The goal is an elastic constant C33 of 94 GPa, within 10 GPa, among 9 crystals that contain tantalum. We calculate candidates one by one with PBEsol in CP2K 2026.2. We start from the volume per atom of each candidate, which earlier calculations provide. These values appear in the table below.

| candidate | structure | volume per atom (Å³) |
|---|---|---|
| TaN | P-62m | 11.136 |
| BaTaAsO2 | P4/mmm | 17.851 |
| TaPbNO2 | P4/mmm | 13.254 |
| TaNbRu2 | P4/mmm | 15.696 |
| TaNbS8 | P422 | 18.390 |
| Ta2Te5 | I4/mmm | 49.770 |
| LuScTa2O8 | I-4m2 | 13.357 |
| TaNbSe8 | P422 | 22.544 |
| BaTaNO2 | P4/mmm | 13.676 |

The choice of candidates follows earlier results for crystals that contain tantalum, in which those with a larger volume per atom mostly show a lower elastic constant C33.

First comes TaN, with a result of 710 GPa.

The result is too high. Next comes Ta2Te5, whose volume per atom is larger at 49.770 Å³, and it yields 37 GPa.

We need a higher result, so we take TaNbSe8, with a smaller volume per atom of 22.544 Å³. The calculation gives 134 GPa.

This search finds no match. Going by the results and the rule that guides the search, the wanted volume per atom lies between 22.544 Å³ and 49.770 Å³. None of the candidates we have not yet tried fall in that window. The best result remains TaNbSe8's, at 134 GPa.